At which biaxial strain in the (001) plane does the elastic constant C33 of SiO2 (rutile) reach 721.5 GPa, within 0.5 GPa? We answer this with PBEsol calculations in Quantum ESPRESSO 7.5. We can run calculations only at 0, +0.8, +1.6 and +2.4 %.

At 0 %, the first calculation yields 715.3 GPa. Because the first run already sits at an extreme setting and its value is too low, the search can only move in one direction. The next run takes +0.8 % and yields 718.4 GPa.

A straight line through the last two runs reaches the target at about +1.60 %. The nearest available setting is +1.6 %, which gives 721.2 GPa. With the result inside the tolerance around the target of 721.5 GPa, the search finishes after three runs.